Which of 13 crystals that contain barium has a formation energy of -3.62 eV/atom, to within 0.10 eV/atom? The formation energy is calculated for one candidate at a time, with LDA in Quantum ESPRESSO 7.5.

For each candidate the mean nearest-neighbour distance is known from earlier work, and the values are shown below.

```
candidate    structure  mean nearest-neighbour distance (Å)
BaSrHfTiO6        Pmm2                                2.094
Ba3ZnCd2         P-3m1                                3.473
BaFe2S3           Cmcm                                2.286
BaNaZrBiO6       F-43m                                2.225
BaSi2           P6/mmm                                2.701
Ba4GeBr4         P-43m                                3.158
Ba2ZrTiO6        Fm-3m                                2.154
BaZr2PbO6         Cmmm                                2.199
BaO           P6_3/mmc                                2.584
Ba4CaSn5O15     P4/mmm                                2.194
Ba2SbCl           R-3m                                3.308
BaSrZrPbO6        Pmmm                                2.233
Ba2AsCl           R-3m                                3.204
```

In earlier results for crystals that contain barium, crystals with a larger mean nearest-neighbour distance have usually had a higher formation energy. The search makes use of this trend.

1. The search begins with Ba3ZnCd2, for which the result is -0.25 eV/atom.
2. The value lies above the target, and the next choice is therefore Ba2ZrTiO6, with a smaller mean nearest-neighbour distance of 2.154 Å. Its result is -3.60 eV/atom.

The target of -3.62 eV/atom is met within the tolerance, so this is the crystal we wanted.